The question was at which strain along [0001] under uniaxial stress GaS (R3m) would have a density of 3.96 g/cm³, to within 0.01 g/cm³. Calculations with PBE+D3(BJ) in VASP 6.6.1 were used to answer it. Because runs were possible at 0, +1.2, +2.4 and +3.6 % only, the search was restricted to this set of settings.

The search began at +2.4 %, with a result of 3.87 g/cm³.

At this point the value was too low. From physics, stretching a crystal usually lowers its density. Following this, 0 % was run next and gave 3.95 g/cm³. Since this lay within the tolerance, no further runs were needed, and two runs had been made in total.